### Finding the biaxial strain in the (0001) plane that gives YAlO3 (P3m1) a chosen band gap

Which biaxial strain in the (0001) plane gives YAlO3 (P3m1) a band gap of 4.40 eV? A deviation of up to 0.02 eV is accepted. The band gap is calculated with G0W0@PBE in ABINIT 10.8.3. The structures were relaxed beforehand with PBEsol. Calculations can be done for -1, 0, +1 and +2 % and for no other setting.

Start at -1 %. This gives 4.61 eV. The value from the first run is too high. That run used an extreme setting, so every remaining setting lies on one side. We try 0 % next and get 4.50 eV.

A straight line through the last two results points to +0.9 %. The nearest setting we can use is +1 %. It gives 4.39 eV. This meets the target, 4.40 eV, within the tolerance. The search took three runs.